A search over crystals with the antifluorite structure for a given shear modulus

The question here is which of 11 crystals with the antifluorite structure has a shear modulus of 21 GPa, within 1 GPa. The shear modulus is calculated with LDA in SIESTA 5.4.2, one candidate at a time. We already have the mean nearest-neighbour distance of each candidate from earlier calculations. I have listed them here:

| candidate | mean nearest-neighbour distance (Å) |
|---|---|
| In2Cd | 2.92 |
| Al2Ir | 2.52 |
| Al2Ru | 2.50 |
| Al2Co | 2.41 |
| Mg2Pd | 2.68 |
| Ga2Pt | 2.55 |
| Ga2Pd | 2.54 |
| Li2S | 2.43 |
| In2Pd | 2.73 |
| Mg2Cu | 2.66 |
| Li2Se | 2.55 |

What helps here is that, for crystals with the antifluorite structure, earlier results show a larger mean nearest-neighbour distance mostly going with a lower shear modulus. I picked candidates on that basis.

Starting with Li2S, the result was 34 GPa. Since the result is above the target, I moved to a larger mean nearest-neighbour distance and took Ga2Pt (2.55 Å), which gave 22 GPa. That matches the target of 21 GPa within the tolerance, so this is the crystal I was looking for. It took two runs to find it.